### Search among crystals that contain scandium for a given volume per atom

Among 14 crystals that contain scandium, one with a volume per atom of 14.05 Å³, within 0.60 Å³, is to be found. Candidates are calculated one at a time with PBE in VASP.

The mean atomic mass of each candidate is already known and is listed below.

| candidate | mean atomic mass (u) |
|---|---|
| ScSbTe4 (P-6m2) | 113 |
| LiSc3 (Cu3Au type) | 35 |
| ScAl4 (C2/m) | 31 |
| Sc3H2 (P-3m1) | 27 |
| ScPt3S (P-6m2) | 132 |
| ScGa4 (P4/mmm) | 65 |
| ScAl4As (F-43m) | 38 |
| ScAl3As4 (P-6m2) | 53 |
| ScBe (Cmcm) | 27 |
| ScAl2P3 (P4mm) | 32 |
| ScB2P3 (P3m1) | 27 |
| Sc4Zn (Im-3m) | 49 |
| Sc2Ge (P4/mmm) | 54 |
| Sc4Mo (P-3m1) | 55 |

Earlier results for crystals that contain scandium show that those with a higher mean atomic mass mostly have a larger volume per atom. This was used to guide the choice. The first candidate is ScAl4, with a volume per atom of 17.76 Å³. The result is too high, so a crystal with a lower mean atomic mass is taken next: Sc3H2, with 27 u. It gives 14.40 Å³. This crystal is the one sought, and the search ends.